Here I looked for the pressure that gives CoRh (R-3m) a Fermi velocity of 3.58 ×10⁵ m/s, allowing a deviation of 0.01 ×10⁵ m/s. All runs used PBEsol in FLEUR. Keep in mind that we can only run the calculations at 0, 4, 8 and 12 GPa, so the answer has to be one of those settings.

I started at 0 GPa, which gives 3.55 ×10⁵ m/s. Starting at an extreme setting has a useful consequence here: the value was too low, so every remaining candidate lies on the same side. The next run used 4 GPa and returned 3.59 ×10⁵ m/s. This is close enough to the target of 3.58 ×10⁵ m/s, and the search ends after two runs. By interpolation between the runs, the setting for exactly 3.58 ×10⁵ m/s is about 3.00 GPa.